**Screening crystals of three elements for a given net spin moment per atom**

Aim: among 11 crystals of three elements, find one with a net spin moment per atom of 1.17 μB (tolerance 0.05 μB). Each candidate is calculated in turn with HISS, using the unnamed code. The crystal structures used here come from relaxations done with PBEsol. Density of states near the Fermi level for each candidate, from earlier calculations:

```
candidate          DOS within 0.2 eV of the Fermi level (states/eV per atom)
MnInPd2 (Heusler)                                                        0.3
MnNiSi (P6_3/mmc)                                                        0.2
MnGaNi (P6_3/mmc)                                                        0.2
MnNiSn (P6_3/mmc)                                                        0.2
MnPtGe (P6_3/mmc)                                                        0.2
Sc2AlCo (P4/mmm)                                                         0.3
MnAlGe (P4/nmm)                                                          0.3
MnNiGe (P6_3/mmc)                                                        0.2
Sc2GaCo (P4/mmm)                                                         0.3
MnRuGe (P6_3/mmc)                                                        0.3
MnCoGe (P6_3/mmc)                                                        0.2
```

Guide for the search: among crystals of three elements, the density of states near the Fermi level and the net spin moment per atom have mostly moved in opposite directions in earlier results, a higher density of states near the Fermi level going with a smaller net spin moment per atom.

1. Run 1: MnGaNi, with a net spin moment per atom of 1.44 μB.
2. Too high, so next a crystal with a higher density of states near the Fermi level: MnInPd2 (density of states near the Fermi level 0.3 states/eV per atom), which gives 1.19 μB.

This is the crystal sought (target 1.17 μB). Search stopped after two runs.